Tuning the electron affinity of PbO (P4/nmm) by number of layers

The question is at what number of layers the electron affinity of PbO (P4/nmm) reaches 2.335 eV, to within 0.030 eV. It is answered by calculations with LDA in Quantum ESPRESSO 7.5. These runs used structures relaxed previously with rev-vdW-DF2. Only 1, 2, 3 and 5 layers are on offer as run settings.

We begin at 5 layers, which gives 2.972 eV. Value too high on the first run, at the limit of the range. With only one side left to try, 2 layers is the obvious next step. It returns 2.602 eV.

Right direction, too short a step. Moving on to 1 layer gives 2.326 eV. Inside the tolerance, so no further runs are needed. Three runs in all.